Which of 12 crystals that contain copper has a degree of spin polarisation near the Fermi level of 62 %, within 4 %? The degree of spin polarisation near the Fermi level is calculated with r2SCAN in VASP 6.6.1, one candidate at a time.

Known mean atomic mass of the candidates:

```json
[
  {"candidate": "Zn3Cu2O5 (Imm2)", "mean atomic mass (u)": 40.32},
  {"candidate": "CuRu2Sn (Heusler)", "mean atomic mass (u)": 96.10},
  {"candidate": "FeCu3Se2S2 (Cmm2)", "mean atomic mass (u)": 58.57},
  {"candidate": "AlCoCuIr (P3m1)", "mean atomic mass (u)": 85.42},
  {"candidate": "AlGaCo2Cu2Ru2 (P4mm)", "mean atomic mass (u)": 67.98},
  {"candidate": "ZnCuO2 (I-42d)", "mean atomic mass (u)": 40.23},
  {"candidate": "CoCu8 (I4/mmm)", "mean atomic mass (u)": 63.03},
  {"candidate": "CuSnO3 (R-3)", "mean atomic mass (u)": 46.05},
  {"candidate": "Ti2Cu5AgW2 (P4mm)", "mean atomic mass (u)": 88.90},
  {"candidate": "Ti2Cu3 (I4/mmm)", "mean atomic mass (u)": 57.27},
  {"candidate": "GaInCuO4 (R3m)", "mean atomic mass (u)": 44.58},
  {"candidate": "ZrCuF6 (Fm-3m)", "mean atomic mass (u)": 33.59}
]
```

Within crystals that contain copper, earlier results show mean atomic mass and degree of spin polarisation near the Fermi level mostly moving in opposite directions, a higher mean atomic mass with a lower degree of spin polarisation near the Fermi level. This guides the search.

The first candidate is FeCu3Se2S2, with a degree of spin polarisation near the Fermi level of 86 %. This is too high, so the next candidate has a higher mean atomic mass: AlGaCo2Cu2Ru2, with 67.98 u. It gives 63 %. This is within the tolerance, and the search stops at this crystal after two runs.